This example shows how to search for the biaxial strain in the (0001) plane that brings the density of states near the Fermi level of TiCo6Mo (P-6m2) to 0.82 states/eV per atom, within 0.01 states/eV per atom. Each run is an r2SCAN calculation in the unnamed code. Only the following settings are available for the runs: -2.4, -1.2, 0, +1.2 and +2.4 %.

A first run at 0 % returns 0.79 states/eV per atom.
That is too low, and a single run cannot tell us which way to go, so we make a second run at +1.2 %. It gives 0.82 states/eV per atom.
That meets the target: at +1.2 % the value is 0.82 states/eV per atom.